### Locating, among crystals that contain antimony, a crystal of given estimated Vickers hardness

Among 12 crystals that contain antimony, I looked for one with an estimated Vickers hardness of 5.27 GPa within 0.10 GPa, calculating the estimated Vickers hardness with PET-MAD-S 1.6 in UPET for one candidate at a time.

Earlier calculations provide the mean nearest-neighbour distance for each of the candidates. These values are collected in the table below.

```
candidate          mean nearest-neighbour distance (Å)
Al3SbAs2 (P3m1)                                 2.4957
AlGa3Sb2P2 (P3m1)                               2.4617
Al5In2SbAsP5 (Cm)                               2.4207
GaIn2Sb2As (Cm)                                 2.5947
In6Sb5As (Cm)                                   2.7678
In5SbP4 (Imm2)                                  2.5815
GaIn5SbP5 (Pmm2)                                2.5421
GaInSbAs (Pmm2)                                 2.5861
Ga3In3Sb5As (Cm)                                2.6221
InBSbP (R3m)                                    2.1881
In3SbAs2 (I-4m2)                                2.6833
In4Sb2PN (R3m)                                  2.5103
```

Among crystals that contain antimony, a larger mean nearest-neighbour distance has in earlier calculations mostly gone together with a lower estimated Vickers hardness, and I relied on this to choose the next candidate.

My first calculation was for AlGa3Sb2P2, giving 5.54 GPa. Since the result is above the target, the next candidate was In4Sb2PN, with a larger mean nearest-neighbour distance of 2.5103 Å. This gave 2.77 GPa. Drawing a straight line through the two most recent points, I expect the target at a mean nearest-neighbour distance of roughly 2.4664 Å. I therefore calculated Al3SbAs2, whose mean nearest-neighbour distance of 2.4957 Å is the closest left, and obtained 5.21 GPa. At 5.21 GPa, the 5.27 GPa target is met by Al3SbAs2. In all, the search required three runs.